Let's find the pressure at which the lattice parameter a of MgZnSe2 (R3m) hits 3.9844 Å, within 0.0060 Å. We use UPET 0.3.1 with PET-OMAD-S for each run. Keep in mind that runs are possible only at 0, 1.5, 3, 4.5 and 6 GPa, and at no other setting.

The first run is at 1.5 GPa, and it gives 4.0439 Å. The value so far is too high. We know that pressure usually shortens the lattice parameters, so the next setting should be on the side this points to. That is 3 GPa, and it gives 4.0108 Å. From the last two runs, a linear estimate says about 4.2 GPa. We go to 4.5 GPa, as close as we can get, and the result is 3.9805 Å. That falls within the tolerance, so we are done.

Laid out in order, the runs look like this.

| pressure (GPa) | a (Å) |
|---|---|
| 1.5 | 4.0439 |
| 3 | 4.0108 |
| 4.5 | 3.9805 |